# Finding the strain along [110] under uniaxial stress that gives AlBSb2 (P-4m2) a chosen mean nearest-neighbour distance

For AlBSb2 (P-4m2), the mean nearest-neighbour distance depends on the strain along [110] under uniaxial stress. We look for the setting that gives 2.421 Å, within 0.001 Å, using MACE-MPA-0 in MACE 0.3.16. Not every setting can be computed. The runs are limited to -1.2, 0, +1.2 and +2.4 %.

The search begins at 0 %, and this run gives 2.424 Å.

Here the result is too high. Since stretching a crystal usually moves its atoms apart, we can tell where to look rather than guess. The next run uses -1.2 %, and it yields 2.421 Å.

That value is near enough to the target, so we stop after two runs.